Out of 11 crystals of space group P4/mmm we seek one whose Fermi velocity is 5.0 ×10⁵ m/s to within 0.2 ×10⁵ m/s, computing the Fermi velocity for one candidate at a time with WC in GPAW. The geometries come from a prior relaxation with PBE, a method other than the one used for the properties.

The table gives the known mean atomic mass of all candidates.

| candidate | mean atomic mass (u) |
|---|---|
| Zr2CuOs | 109 |
| ZnPbS2 | 84 |
| BePbS2 | 70 |
| Al2CoRh | 54 |
| PbBi | 208 |
| Al2PtIr | 110 |
| TiWN2 | 65 |
| Mn2CoNi | 57 |
| GaInBi2 | 151 |
| MnCu3 | 61 |
| CoPt | 127 |

The choice of candidates is guided by a trend seen in earlier results for crystals of space group P4/mmm: where the mean atomic mass is higher, the Fermi velocity is mostly higher as well.

The first run is for Al2PtIr and gives 8.6 ×10⁵ m/s. The value is too high. We move to a lower mean atomic mass and take Al2CoRh (54 u), which gives 3.6 ×10⁵ m/s. A linear estimate from the last two results places the target near a mean atomic mass of 70 u. The closest remaining candidate is BePbS2, with 70 u, which yields 7.1 ×10⁵ m/s. Joining the last two results by a straight line gives a mean atomic mass of roughly 60 u for the target. The nearest candidate left is MnCu3 (61 u), and it gives 4.9 ×10⁵ m/s. This crystal is the one that was looked for, so the search ends here.